Which of 10 crystals that contain lead has a band gap of 2.99 eV, within 0.10 eV? The band gap is calculated with HSE03 in the unnamed code, one candidate at a time. The crystal structures were relaxed beforehand with r2SCAN. The known mean atomic masses of the candidates are listed below.

```
candidate    structure  mean atomic mass (u)
LaTiAlPbO6       F-43m                    52
HfTiPb2O6         I4mm                    74
Zn2Pb3Te4Se       C2/m                   134
BaHf2PbO6       P4/mmm                    80
BaZr2PbO6       P4/mmm                    62
Zr2Pb3O7        I4/mmm                    76
Hf2Pb3O7        I4/mmm                    91
Si2Ge4SnPb         I-4                    84
SrTi2PbO6       P4/mmm                    49
BaTi2PbO6       P4/mmm                    54
```

Within crystals that contain lead, mean atomic mass and band gap mostly move in opposite directions in earlier results, with a higher mean atomic mass giving a smaller band gap. This guides which candidate comes next.

1. Calculated first, Hf2Pb3O7 gives a band gap of 2.86 eV.
2. That is too low, so a crystal with a lower mean atomic mass comes next: Si2Ge4SnPb, with 84 u. It gives 0.34 eV.
3. Against expectation, the value for Si2Ge4SnPb moves off target. Other factors besides mean atomic mass play a part, and the search goes on. Since the value is too low, SrTi2PbO6 follows, with its lower mean atomic mass of 49 u. The result is 3.01 eV.

This crystal meets the target within the tolerance, which ends the search.